On the number of layers required for a target band gap in HfS2 (CdI2 type)

For HfS2 (CdI2 type), the number of layers is sought at which the band gap comes to 1.06 eV, with a tolerance of 0.01 eV. Each run uses PBE+D3(BJ) as implemented in GPAW. The available runs are restricted to the settings 1, 2, 3 and 4 layers.

At 1 layer, the first run yields 1.21 eV.

Because the initial run was made at the extreme setting and its value was too high, the search could continue in one direction only. At 2 layers the value is 1.13 eV.

Moving further in the same direction, to 4 layers, gives 1.06 eV, since the previous step was insufficient.

This lies within the tolerance, and the search is complete after three runs.